At what biaxial strain in the (0001) plane does the mean nearest-neighbour distance of Ba3ZrRu2O9 (P6_3/mmc) reach 2.1644 Å, within 0.0020 Å? We answer this with PBEsol calculations in Quantum ESPRESSO 7.5. The calculations can be done at -3.6, -2.4, -1.2 and 0 %. No other settings are available.

The first run, at -3.6 %, gives 2.1345 Å. With the value too low, we look to what we know: stretching a crystal usually moves its atoms apart. This points to -1.2 %, which gives 2.1572 Å. A straight line through the last two points meets the target at roughly -0.4 %. So we try 0 % next. The result is 2.1657 Å. Good, that is within the tolerance. No more runs are needed.